At which strain along [010] under uniaxial stress does the density of Sr4PdPb (Pmn2_1) reach 5.20 g/cm³ within 0.01 g/cm³? Determined by calculations with PET-MAD-S 1.6 in UPET 0.3.1. Only the settings -3.6, -2.4, -1.2 and 0 % are available for runs.

First run at 0 % gives 5.12 g/cm³.

As stretching a crystal usually lowers its density, a value that is too low points to -2.4 %. That run gives 5.17 g/cm³.

By a straight line through the last two runs, the target lies at about -3.8 %. Run at -3.6 %, the nearest available: 5.20 g/cm³.

The search is complete after three runs, as this result lies within tolerance.